For KNbO3 (P4mm), the biaxial strain in the (110) plane was sought at which the volume per atom equalled 13.092 Å³ to within 0.040 Å³. The runs used HSE06 in VASP. Calculations could be carried out only at -2, -1, 0, +1 and +2 %.

Starting at -2 %, the calculated value was 12.580 Å³. The run left the value too low. As stretching a crystal usually gives it more volume, the setting was moved to 0 %, and the result was 12.938 Å³. A linear estimate from the last two runs put the target at about +0.9 %, so the next run was made at the nearest available setting, +1 %. It gave 13.115 Å³. The tolerance was met at this point, and the search ended.